The goal is the biaxial strain in the (001) plane at which LuCu5 (F-43m) has an in-plane stress of 2.73 GPa, to within 0.30 GPa. Runs use PBEsol in VASP. Only the settings -2, -1, +1 and +2 % are available for runs.

A first run at +1 % yields 1.47 GPa. The value so far is too low. Since more stretching needs more tensile stress, the next setting is +2 %, which gives 2.91 GPa. This meets the target of 2.73 GPa within tolerance, and the search ends after two runs in total. An interpolation between the runs puts the exact value of 2.73 GPa at about +1.88 %.